Screening crystals of three elements for a target effective electron mass

Using PBEsol+D3 in GPAW, we look for a crystal with an effective electron mass of 0.33 mₑ, within 0.01 mₑ, among 8 crystals of three elements. The candidates are calculated one by one. All calculations start from structures relaxed beforehand with PBE. We start from the minimum direct gap of each candidate, which earlier calculations provide. The values are collected below.

| candidate | minimum direct gap (eV) |
|---|---|
| LiBeBi (P6_3/mmc) | 1.4 |
| AlIn2N3 (I-4m2) | 0.4 |
| Si2As2O (Cmc2_1) | 1.4 |
| CaZn3Te4 (Amm2) | 1.0 |
| LiBeAs (P6_3/mmc) | 2.3 |
| LiBeSb (P6_3/mmc) | 1.8 |
| SiP2O7 (P6_3/m) | 5.8 |
| Al2TeO6 (Cmmm) | 0.4 |

For crystals of three elements, a larger minimum direct gap mostly goes with a larger effective electron mass, according to earlier results. This helps us decide which candidate to try.

1. The first candidate is Al2TeO6, and its effective electron mass comes out as 0.26 mₑ.
2. Too low. Next is CaZn3Te4, whose minimum direct gap is larger, at 1.0 eV. Its result is 0.11 mₑ.
3. The result for CaZn3Te4 is further off, although the rule of thumb said otherwise. This shows that the minimum direct gap does not tell the whole story. We go on. We need a higher result, which points to a larger minimum direct gap. LiBeAs, with 2.3 eV, gives 0.32 mₑ.

This lies within the tolerance of the target, so we have found our crystal.